**Fermi velocity of HfN (rock salt) as a function of pressure**

At which pressure does the Fermi velocity of HfN (rock salt) come to 11.429 ×10⁵ m/s, within 0.010 ×10⁵ m/s? Runs with PBEsol in SIESTA were made to find out. Runs were possible only at the following settings: 0, 1.5, 3 and 6 GPa.

The run at 0 GPa came first and gave 11.225 ×10⁵ m/s. With the first run already at the end of the available settings and its result too low, only one side was left to search. The run at 1.5 GPa followed and gave 11.275 ×10⁵ m/s. From the last two runs, a linear estimate pointed to about 6.1 GPa. At 6 GPa, the nearest setting available, the result was 11.432 ×10⁵ m/s. That met the target of 11.429 ×10⁵ m/s within the tolerance, so the search stopped.